Biaxial strain in the (0001) plane and the mean nearest-neighbour distance of HfZn3Ga3 (R-3m)

This section determines the biaxial strain in the (0001) plane at which HfZn3Ga3 (R-3m) has a mean nearest-neighbour distance of 2.7226 Å, within 0.0020 Å, using r2SCAN in the unnamed code. For this search, the permitted settings are -1.5, -1, -0.5 and 0 % and no others.

Starting at 0 %, the calculation yields 2.7514 Å. Because stretching a crystal usually moves its atoms apart, a value that is too high calls for a move toward -1 %. The run there gives 2.7239 Å. With this, the search is complete after two runs.